### Finding the thickness of a film with (11-20) faces that gives Be3HgSe2S2 (R3m) a chosen ionisation energy

Task: find the thickness of a film with (11-20) faces that brings the ionisation energy of Be3HgSe2S2 (R3m) to 6.27 eV. The result may deviate by 0.05 eV. We compute with PBE in SIESTA 5.4.2. A separate relaxation with PBEsol gave the crystal structures. We can run the calculation at 3.6, 5.5, 7.3 and 9.1 Å, and at no other setting.

The search begins at 7.3 Å. This gives 5.53 eV.

This is too low. One run does not show which way to go. A second run at 3.6 Å gives 6.28 eV. This matches the target of 6.27 eV within the tolerance. The search ends after two runs.